## Search over biaxial strain in the (001) plane for a chosen volume per atom of WMo3N4 (C2/m)

This section looks for the biaxial strain in the (001) plane that gives WMo3N4 (C2/m) a volume per atom of 10.31 Å³, within 0.02 Å³. All runs use PBE in the unnamed plane-wave code. Calculations are available only at -0.75, 0, +0.75 and +1.5 %.

At 0 %, the first run gives 10.10 Å³. A result that is too low calls for a change of setting. The change is chosen because stretching a crystal usually gives it more volume. +1.5 % is taken next. It yields 10.31 Å³. The target of 10.31 Å³ is reached within the tolerance. The search ends after two runs.